Finding the biaxial strain in the (0001) plane that gives YFe3 (R-3m) the wanted net spin moment per atom

We look for the biaxial strain in the (0001) plane that gives YFe3 (R-3m) a net spin moment per atom of 1.122 μB, within 0.007 μB. Each run is a PBEsol calculation in the unnamed plane-wave code. Only the settings -2, -1, 0, +1 and +2 % can be used for the runs.

At 0 %, the first run gives 1.202 μB. The result is above the target. To find the direction, we run at +1 %. This gives 1.234 μB.

A straight line through the last two points crosses the target near -2.5 %. The closest setting we can run is -2 %. It gives 1.125 μB. This lies within the tolerance. The search took three runs.

The next table shows every run described above, in order.

```
strain (%)  net moment per atom (μB)
0                              1.202
1                              1.234
-2                             1.125
```